## Finding the strain along [0001] under uniaxial stress that gives Bi2TeSe2 (R-3m) a chosen median optical transition energy

Which strain along [0001] under uniaxial stress gives Bi2TeSe2 (R-3m) a median optical transition energy of 1.99 eV, within 0.01 eV? We find out by calculation with rev-vdW-DF2 in VASP 6.6.1. Only the settings 0, +1.2, +2.4 and +3.6 % are open to us.

We begin at 0 %. The result is 1.94 eV. The first run used an extreme setting. Its value is too low. Only settings on one side remain. The next run uses +2.4 %. It gives 2.04 eV.

A linear estimate from the last two runs points to about +1.2 %. The closest setting we can use is +1.2 %. The result there is 1.99 eV. That result is close enough to the target of 1.99 eV. The search stops here.